Among 11 crystals of space group Pmm2 that contain arsenic, which one has a density of 4.911 g/cm³, within 0.100 g/cm³? We calculate the density one candidate at a time with PBEsol in GPAW 26.7.0.

For every candidate the mean atomic mass is already known, and here it is:

| candidate | mean atomic mass (u) |
|---|---|
| Al4As3N | 43.34 |
| Al8SbAs6P | 51.13 |
| AlGaSbAs | 73.35 |
| AlGaInAs3 | 72.72 |
| AlBiAsP | 85.46 |
| Ga4SbAs3 | 78.18 |
| TaNb3As2P2 | 83.93 |
| Al4SbAsP2 | 45.82 |
| AgAsPI | 85.17 |
| GaIn3Sb2As2 | 100.94 |
| Ga4BiAs3 | 89.08 |

So, going by earlier results for crystals of space group Pmm2 that contain arsenic, a higher mean atomic mass mostly means a higher density, and that is how the candidate is chosen.

Our first pick is TaNb3As2P2. It comes out at 8.538 g/cm³. The result is too high, so a crystal with a lower mean atomic mass comes next: Al4SbAsP2, with a mean atomic mass of 45.82 u. It gives 3.301 g/cm³. Following a straight line through the last two results lands at a mean atomic mass near 57.54 u. Al8SbAs6P, at 51.13 u, is the nearest remaining match, and it gives 3.638 g/cm³. The linear estimate from the last two results is a mean atomic mass of about 71.19 u. Of those left, AlGaInAs3 is nearest, with 72.72 u, and it comes out at 4.916 g/cm³. With that result, close to 4.911 g/cm³, this crystal is the one the search was looking for.